Target mean nearest-neighbour distance for TiSi (Pnma): search over biaxial strain in the (100) plane

For TiSi (Pnma), we look for the biaxial strain in the (100) plane at which the mean nearest-neighbour distance equals 2.473 Å to within 0.003 Å. Each run uses MACE-MPA-0 in MACE. We can run the calculation at 0, +1, +2 and +3 %, but not at any other setting.

At +2 %, the first result is 2.489 Å. The value so far is too high. Since stretching a crystal usually moves its atoms apart, the next run moves to 0 %. It gives 2.456 Å. The straight line through the last two results meets the target at roughly +1.0 %. Running at the nearest setting, +1 %, gives 2.472 Å. This is within the tolerance, so the search stops here.